Which of the crystals that contain carbon has the wanted elastic constant C44

Which of 9 crystals that contain carbon has an elastic constant C44 of 192 GPa, within 6 GPa? I calculated the elastic constant C44 for one candidate at a time, using PET-OMAD-S in UPET 0.3.1. For each candidate, the formation energy is known from previous calculations:

| candidate | structure | formation energy (eV/atom) |
|---|---|---|
| Si5C3 | P-43m | 0.1311 |
| TaNbC2 | P4/nmm | −0.6624 |
| WC | WC type | −0.2364 |
| TiAlC2 | R-3m | −0.1564 |
| TiMoCN | R3m | −0.8706 |
| LuZnAlC2 | P-4m2 | 0.1083 |
| TiGeSnC | P3m1 | 0.4483 |
| SnC | wurtzite | 0.7518 |
| Ta3SiC4 | P-43m | 0.0800 |

In earlier results for crystals that contain carbon, the elastic constant C44 was mostly lower where the formation energy was higher. I took this as the guide for the search.

The search begins with LuZnAlC2, whose elastic constant C44 is 42 GPa. Too low. I moved to a lower formation energy with TaNbC2 (−0.6624 eV/atom), which gives 106 GPa. Below the target. TiMoCN has a lower formation energy, −0.8706 eV/atom, and gives 194 GPa. So this crystal is the one that was wanted, and no further candidates need to be checked.